From a set of 11 films that contain titanium, a crystal with a density of states near the Fermi level of 0.34 states/eV per atom, within 0.02 states/eV per atom, is to be found. For this, r2SCAN calculations in the unnamed plane-wave code are carried out on one candidate after another. Values of the mean nearest-neighbour distance from earlier calculations are available for all candidates and are collected below.

| candidate | crystal structure | film | mean nearest-neighbour distance (Å) |
|---|---|---|---|
| TiNiSi4(11-20) | R-3m | 5.5 Å | 2.33 |
| Ti2TaBi(110) | P4/mmm | 12.3 Å | 2.80 |
| Ti3MnB2C2(100) | – | 9 Å, Mn at the surface | 1.97 |
| Ti3Al2Mo5(010) | – | 12 Å, Al at the surface | 2.65 |
| TiN(001) | rock salt | 14.7 Å | 2.08 |
| HfTiNbN3(010) | Imm2 | 8.7 Å | 2.14 |
| TiVSi2Ge2(110) | F222 | 6.2 Å | 2.43 |
| TiB2(10-11) | P6/mmm | 6.1 Å | 1.90 |
| TiNbCN(010) | C2/m | 4.6 Å | 2.10 |
| TiNbSiGe(010) | Cm | 7.2 Å | 2.58 |
| ZrTiN2(110) | P4/mmm | 8.8 Å | 2.11 |

The choice of the next candidate is guided by earlier results for films that contain titanium, in which a larger mean nearest-neighbour distance is mostly accompanied by a higher density of states near the Fermi level.

The first crystal taken up is TiNiSi4(11-20), and its density of states near the Fermi level is found to be 0.49 states/eV per atom.

Because the result lies above the target, the choice falls on a crystal with a smaller mean nearest-neighbour distance, namely TiN(001) (2.08 Å). The calculated value is 0.45 states/eV per atom.

Since the value exceeds the target, the next candidate should have a smaller mean nearest-neighbour distance. The calculation for TiB2(10-11), whose mean nearest-neighbour distance is 1.90 Å, gives 0.33 states/eV per atom.

This satisfies the tolerance, so the crystal is the one sought. The search required three runs in total.